At which strain along [001] under uniaxial stress does the band gap of LaScPbO4 (I4mm) reach 1.94 eV, to within 0.01 eV? Calculations with PBE in CP2K are used to find out. The crystal structures had been relaxed beforehand with another method, PBEsol. Only the settings -1.5, 0, +1.5 and +3 % are available for calculation.

We begin at -1.5 %, which gives 2.17 eV.

With the first setting already at the limit of the range and its result too high, every remaining candidate lies on one side. Next in line is +1.5 %, with a result of 2.01 eV.

A linear estimate from the last two runs puts the target at roughly +2.8 %. We therefore run at +3 %, the closest available setting, and obtain 1.94 eV.

That is close enough to the target to count, and the search ends here.

Taken together, the runs form the table below, arranged in the order in which they were made.

```
strain (%)	band gap (eV)
-1.5	2.17
1.5	2.01
3	1.94
```